Tuning the lattice parameter a of Ta2O5 (Pbam) by share of Ta replaced by Nb

For Ta2O5 (Pbam), the share of Ta replaced by Nb is sought at which the lattice parameter a equals 5.668 Å to within 0.002 Å. The calculations employ PBEsol and were run in VASP. Only the settings 0, 25, 50, 75 and 100 % are open to calculation in the present work.

The initial run was made at 0 % and produced 5.702 Å. The first run used the setting at one end of the range, and its value came out too high. That leaves only the settings on one side, so 25 % is tried next. It gives 5.690 Å. A straight line through the last two runs reaches the target at about 71 %. The nearest available setting is 75 %, which gave 5.668 Å. The result is within the tolerance, so no further runs are required.